## Searching crystals that contain lithium for a target formation energy

The target is a formation energy of 0.507 eV/atom, with a tolerance of 0.100 eV/atom. We compute candidates from 10 crystals that contain lithium one after the other, using SevenNet-0 in SevenNet 0.13.0.

Before the search starts, we list the mean nearest-neighbour distance of each candidate from earlier calculations.

```
candidate   structure  mean nearest-neighbour distance (Å)
LiTi2InO6          R3                               1.9297
LiTe2O6         Fd-3m                               2.1197
Li2Cd2PN          R3m                               2.3621
Li2CO3           C2/m                               1.5629
LiLaZn4Ge4       P4mm                               2.6424
LiTi2AlO6      P4/mmm                               2.0547
Li4TiNb3        Im-3m                               2.6826
LiHf2BiO6      P4/mmm                               2.2038
LiAlS2            R3m                               2.2471
LiCl        rock salt                               2.5684
```

Among crystals that contain lithium, a larger mean nearest-neighbour distance mostly goes with a higher formation energy, according to earlier results. We use this to pick the next candidate.

1. The first candidate is Li2Cd2PN, and its formation energy comes out as -0.152 eV/atom.
2. Too low. Next comes LiLaZn4Ge4, with a larger mean nearest-neighbour distance of 2.6424 Å. We obtain -0.301 eV/atom.
3. The result for LiLaZn4Ge4 moves away from the target, against the rule of thumb. The mean nearest-neighbour distance is not all that counts. We continue the search. Since the result is too low, we go to a larger mean nearest-neighbour distance: Li4TiNb3, at 2.6826 Å, gives 0.551 eV/atom.

This crystal is the one the search looks for, and the search ends after three runs.